Search among crystals of space group Pm for a target minimum direct gap

Objective: a minimum direct gap of 0.26 eV ± 0.03 eV among 14 crystals of space group Pm. Method: GLLB-SC in GPAW, one candidate per run. Structures used here come from an earlier relaxation with PBE+D3(BJ). Values of mean atomic mass, available for all candidates, are given in the following table.

```
candidate	mean atomic mass (u)
Mo4SeS7	57.3
W2Mo2TeSe7	103.3
Hf2PS2Cl	81.3
SnSeS	76.6
MoSeS	69.0
Sb2Te2Se	115.5
WMoTe2Se2	115.5
NbAlBr2N2	51.3
W4SeS7	86.6
WMoSeS3	75.8
Sn2Se3S	84.4
Sb4Se3S3	82.0
WMoSe2S2	83.6
HfSn3Se4S4	81.6
```

The choice of candidates follows a trend seen earlier for crystals of space group Pm. Where the mean atomic mass is higher, the minimum direct gap is mostly smaller.

1. The search begins with Sb4Se3S3, for which the result is 1.79 eV.
2. The result is too high. Sb2Te2Se, with a higher mean atomic mass (115.5 u), follows and gives 0.24 eV.

This is the crystal that was looked for, and the search ends.